To find which of 10 crystals of 5 elements has an effective hole mass of 0.31 mₑ within 0.06 mₑ, candidates are calculated one at a time with PBEsol in GPAW. Structural relaxation was done beforehand with PBE, a different method from that of the calculations themselves.

The candidates and their band gap, as found in earlier calculations, are as follows.

```
candidate      structure  band gap (eV)
SrHfTiPbO6          Pmmm          2.243
Hf4SiGeSn2O16       Pmmm          1.832
Al2GaInAsP3           Cm          1.065
Al2Ga4Sb2AsP3         Cm          0.376
ZnCd2TeSeS          Pmm2          0.368
NaLiNbVS6             R3          0.674
Al4GaInB2P8           Pm          0.609
MgHfTiPbO6           R3m          2.721
Al4Ga3InAs2P6         Cm          1.236
ScBiSb2Te4Se2         Pm          0.705
```

For crystals of 5 elements, earlier results suggest that the effective hole mass is mostly larger where the band gap is larger. The choice of candidates follows this trend.

First, ZnCd2TeSeS is calculated. Its effective hole mass is 0.14 mₑ. Too low, so Al4GaInB2P8 is tried next, with a larger band gap of 0.609 eV. Its result is 0.29 mₑ. That matches the target of 0.31 mₑ, and the search stops with this crystal.